We want to find the biaxial strain in the (100) plane at which MnGaGe (P4/nmm) has a net spin moment per atom of 0.624 μB, give or take 0.010 μB. To do so, we run calculations with PBE in GPAW 26.7.0. The calculations can only be carried out at a fixed set of settings, namely -1, -0.5, +0.5 and +1 %.

At -0.5 %, the starting point, the result is 0.604 μB. Since the result lies below the target and one run says nothing about the trend, a second run follows at +1 %. The result is 0.678 μB. Since the runs at -0.5 % and +1 % bracket the target, we try +0.5 %, which lies between them, and get 0.655 μB. Two adjacent settings, -0.5 % and +0.5 %, produce results on opposite sides of 0.624 μB, but both are too far from it to count. The search therefore finds no suitable setting. The closest result belongs to -0.5 %, at 0.604 μB, and linear interpolation between the two puts the target near -0.11 %.